# The effective hole mass of crystals that contain zirconium and a search for a chosen value

Suppose we want a crystal with an effective hole mass of 0.314 mₑ, give or take 0.009 mₑ, among 8 crystals that contain zirconium. We calculate the effective hole mass of the candidates one by one with HSE06, using the unnamed code. The table below lists the band gap for each candidate, taken from earlier calculations.

| candidate | structure | band gap (eV) |
|---|---|---|
| ZrCdN2 | P3m1 | 2.41 |
| Zr3Mn3Ir3Si2Ge | Imm2 | 1.73 |
| ZrZnN2 | P3m1 | 3.24 |
| MgZrN2 | P3m1 | 3.33 |
| ZrMnIrGe | F-43m | 1.51 |
| ZrZnCu2Se4 | I-4 | 1.86 |
| ZrMnIrSi | F-43m | 1.73 |
| Zr3Mn3Ir3SiGe2 | Imm2 | 1.57 |

To choose among the candidates, we relied on a trend seen in earlier results for crystals that contain zirconium: a larger band gap mostly goes with a larger effective hole mass.

Our first choice is Zr3Mn3Ir3Si2Ge, with a calculated effective hole mass of 0.326 mₑ. That is too high. The next candidate should have a smaller band gap, so we choose Zr3Mn3Ir3SiGe2, with 1.57 eV, and obtain 0.310 mₑ. This is the crystal we were looking for, so the search ends here after two runs.